At which pressure does the lattice parameter b of NbW5 (Cmmm) come to 4.4595 Å, within 0.0040 Å? Calculations with PET-MAD-S 1.6 in UPET 0.3.1 are used to answer this. Only the settings 0, 3, 6 and 12 GPa were available for the runs.

The first run, at 0 GPa, gives 4.5022 Å. It is known that pressure usually shortens the lattice parameters. With the current value too high, this points to 6 GPa, and the result there is 4.4620 Å. This is within the tolerance, and the search ends after two runs.